The question is this. At which strain along [001] under uniaxial stress does the density of NbH2 (fluorite) reach 6.68 g/cm³, within 0.01 g/cm³? Calculations with r2SCAN in the unnamed code will answer it. The choice of setting is limited. A run can be made at -2.4, -1.2, 0, +1.2 and +2.4 % only.

The first run, at 0 %, gives 6.71 g/cm³.
The current value is too high. We recall that stretching a crystal usually lowers its density. This points to +1.2 % as the next setting, and the calculation gives 6.68 g/cm³.
The target of 6.68 g/cm³ is thus met. The search required two runs.